# The Fermi velocity of crystals of space group P-4m2 and the search for a target value

Here 11 crystals of space group P-4m2 are screened for a Fermi velocity of 4.073 ×10⁵ m/s, within 0.080 ×10⁵ m/s. The Fermi velocity of each candidate is computed separately with r2SCAN in VASP 6.6.1. Each crystal structure had first been relaxed using PBE.

The mean atomic mass of each candidate is already known and listed below.

| candidate | mean atomic mass (u) |
|---|---|
| NbSiC2 | 36.25 |
| TaSiC2 | 58.26 |
| ZnCuS2 | 48.26 |
| Ti2HF | 28.93 |
| Cu2SeO | 55.52 |
| GePb2C | 124.76 |
| Cr2HF | 31.00 |
| CdCuS2 | 60.02 |
| MoSiC2 | 37.01 |
| MgCuS2 | 37.99 |
| Zr2HF | 50.61 |

Within crystals of space group P-4m2, earlier results show a trend. Those whose mean atomic mass is higher mostly have a Fermi velocity that is higher. This trend guides which candidate is taken next.

The search starts with MoSiC2, which gives 3.807 ×10⁵ m/s. Being below the target, this calls for a candidate with a higher mean atomic mass. ZnCuS2, at 48.26 u, gives 3.252 ×10⁵ m/s. The result for ZnCuS2 runs against the expected trend. Thus the mean atomic mass is not the only factor. A result that is too low calls for a higher mean atomic mass. The candidate CdCuS2 has 60.02 u. It yields 2.915 ×10⁵ m/s. The rule of thumb fails for CdCuS2, whose result moved away from the target. The mean atomic mass does not determine everything. Since the result is too low, GePb2C is chosen next for its higher mean atomic mass of 124.76 u. It yields 4.122 ×10⁵ m/s. With this result, the target of 4.073 ×10⁵ m/s is met within the tolerance. The crystal sought has thus been found.